Step by step: screening molybdenum-doped crystals that contain carbon for their change in volume per atom

The task is to pick, from 11 molybdenum-doped crystals that contain carbon, the one whose change in volume per atom is 1.246 % within 0.080 %. We work through the candidates one by one, using MACE-MPA-0 in MACE.

The following table collects the distance to the site's neighbours of each candidate from earlier calculations.

```
candidate,crystal structure,defect,mean distance to neighbours (Å)
TaNbC2,R-3m,"Mo-doped, cell of 28 atoms",2.248
TaVC2,R-3m,"Mo-doped, cell of 28 atoms",2.196
Ta2VC3,Immm,"Mo-doped, cell of 30 atoms",2.205
Ti3NbCN3,R3m,"Mo-doped, cell of 32 atoms",2.173
ZrHf3C4,R-3m,"Mo-doped, cell of 32 atoms",2.282
HfTi2CN2,P-3m1,"Mo-doped, cell of 24 atoms",2.212
TaC,WC type,"Mo-doped, cell of 36 atoms",2.252
SiC,P3m1,"Mo-doped, cell of 40 atoms",2.007
Nb2VCN2,P-6m2,"Mo-doped, cell of 24 atoms",2.155
Nb2AlC,P6_3/mmc,"Mo-doped, cell of 32 atoms",2.152
Ti3WC4,R-3m,"Mo-doped, cell of 32 atoms",2.164
```

For molybdenum-doped crystals that contain carbon, earlier results suggest that a larger distance to the site's neighbours usually goes with a smaller change in volume per atom. This helps us decide which candidate to try.

Our first calculation is for Mo-doped Ti3WC4, with a result of 0.029 %.

We are below the target, so we go to Mo-doped SiC, whose distance to the site's neighbours of 2.007 Å is smaller. This gives 1.270 %.

This crystal matches the target closely enough, and the search is complete.